### Finding the biaxial strain in the (100) plane that gives CdBiS2Cl (Pnma) a chosen minimum direct gap

At which biaxial strain in the (100) plane does the minimum direct gap of CdBiS2Cl (Pnma) reach 3.038 eV, within 0.007 eV? This is answered by calculations with HSE06@PBE in GPAW. Before these calculations, the crystal structures had been relaxed with PBEsol. The possible settings for a run are limited to -3, -2, -1 and 0 %, so the answer has to be found among these values.

We begin at 0 %, which yields 2.893 eV. The starting setting was the most extreme one available, and the value it produced was too low. It follows that the answer must lie among the settings on one side only. The next step therefore takes −2 %, with the result 2.997 eV. Assuming a straight-line dependence through the last two runs, the target would be met at about −2.8 %. At −3 %, the nearest available setting, the result is 3.042 eV. The deviation from the target is now within the tolerance. The search therefore ends after three runs.